## Screening crystals that contain hafnium for a target shear modulus

Among 17 crystals that contain hafnium, the search looks for a shear modulus of 68 GPa, within 4 GPa. Each candidate is calculated in turn with PET-OMAD-S in UPET 0.3.1.

Earlier calculations give the following volume per atom for the candidates.

\begin{tabular}{lrr}
\hline
candidate & structure & volume per atom (Å³) \\
\hline
Hf2NbMoN4 & P-6m2 & 10.70 \\
HfTiC2 & Pmmn & 11.12 \\
HfTi3CN3 & R3m & 10.00 \\
HfAlPd2 & P6\_3/mmc & 16.54 \\
HfW3Si8 & Cmmm & 13.93 \\
HfSiGeN4 & Cc & 11.40 \\
Hf3CN2 & P6\_322 & 11.68 \\
Zr2HfCN2 & C2/c & 11.95 \\
Hf4AlC3 & P6\_3/mmc & 14.35 \\
ZrHf2TiN4 & Cmmm & 10.98 \\
HfTa5C6 & P-3m1 & 11.12 \\
HfTi3Ni4Sn4 & P-43m & 17.26 \\
Hf2Cd & I4/mmm & 20.95 \\
Hf4CN3 & Pm-3m & 11.57 \\
Hf3NbC4 & Pm-3m & 11.88 \\
HfN & rock salt & 11.37 \\
Hf2Ta2CN3 & P-6m2 & 11.22 \\
\hline
\end{tabular}

Guide for crystals that contain hafnium, from earlier results: a larger volume per atom mostly comes with a lower shear modulus.

The search starts with HfSiGeN4, which gives 78 GPa.

Too high, so next is Zr2HfCN2, with its larger volume per atom (11.95 Å³). It comes out at 151 GPa.

Against the rule of thumb, Zr2HfCN2 moved the result away from the target, so volume per atom alone does not decide. The search continues. Since the result is too high, HfTi3Ni4Sn4, whose volume per atom is larger at 17.26 Å³, was calculated next, giving 70 GPa.

This is the crystal that was sought, and the search ends.